The biaxial strain in the (0001) plane at which CdTe (wurtzite) attains a given minimum direct gap

Which biaxial strain in the (0001) plane brings the minimum direct gap of CdTe (wurtzite) to 0.550 eV, within 0.008 eV, was established by successive PBE calculations with GPAW 26.7.0. Only the settings 0, +1, +2 and +3 % can be examined, as the runs are restricted to these values.

The search begins at 0 %, where the value is 0.646 eV. With the first run placed at one end of the range of settings and its result too high, the remaining candidates all lay on one side, and the following run, at +1 %, gave 0.625 eV. The last step went in the right direction but not far enough, so the next calculation is made further on, at +3 %. It gives 0.483 eV. A straight line through the last two results reaches the target at about +2.1 %. The nearest available setting is +2 %, which gives 0.548 eV. This is close enough to the target of 0.550 eV, and the search ended after four runs.